# A crystal with a chosen minimum direct gap among crystals of four elements

The question was which of 9 crystals of four elements comes to a minimum direct gap of 2.921 eV, within 0.090 eV. I calculated the minimum direct gap one candidate at a time with HSEsol in VASP. I should add that the structures used here had already been relaxed with r2SCAN.

The mean atomic mass, which did not need calculating, is given for each candidate in the table below.

```
candidate    structure  mean atomic mass (u)
AlGa3SbAs3        Pmm2                  72.8
Cd2SnPb2Se5        R3m                 115.3
GeSn4PbTe6        C2/m                 126.7
InGaZnO4           R3m                  44.8
YSc2Ga2N5          R3m                  38.8
ZrTi2Pb3O9      P4/mmm                  63.5
Zn5CdTe5S         P3m1                  92.4
BaTi2SnO6         Amm2                  44.8
NaYSn2O6        P4/mmm                  44.5
```

The choice was guided by earlier results for crystals of four elements, where those with a higher mean atomic mass mostly have a smaller minimum direct gap.

1. The search began with Zn5CdTe5S, at 0.999 eV.
2. That is too low, so next I took a crystal with a lower mean atomic mass: NaYSn2O6, whose mean atomic mass is 44.5 u. It gave 4.115 eV.
3. From a straight line through the last two results I estimated a mean atomic mass of about 62.9 u, and ZrTi2Pb3O9, at 63.5 u, was the closest one still untried. Its result was 2.918 eV.

This is therefore the crystal the search was meant to find, reached after three runs.